For GaInCu2O4 (P-3m1), which biaxial strain in the (0001) plane brings the band gap to 0.466 eV, within 0.009 eV? Each trial is a PBE+U calculation in GPAW 26.7.0. The crystal structures were relaxed beforehand with PBE, a different method from the one used here. The available settings are -2.4, -1.2, 0, +1.2 and +2.4 %. There are no runs at any other setting.

First run, at 0 %: 0.429 eV. +1.2 % next, since the result is too low and a single run shows no direction. It gives 0.375 eV.

A straight line through the last two runs reaches the target at about -0.8 %. The nearest available setting is -1.2 %, which gives 0.470 eV. This lies within the tolerance of the target, and the search is done.